This study seeks the pressure that brings the band gap of BaSrZr2O6 (Fm-3m) to 3.290 eV, within 0.010 eV, by means of PBE calculations with VASP. Runs could be performed exclusively at 0, 4, 8 and 16 GPa, and no intermediate settings were considered.

The first run, at 0 GPa, gives 3.237 eV. A result that is too low at the outermost setting leaves only one direction open. The subsequent run therefore used 8 GPa, for which the value was 3.344 eV.

A straight line through the last two runs reaches the target at approximately 4.0 GPa. The nearest available setting, 4 GPa, gives 3.294 eV. The value thus meets the target of 3.290 eV within the stated tolerance, and the search ends here after three runs.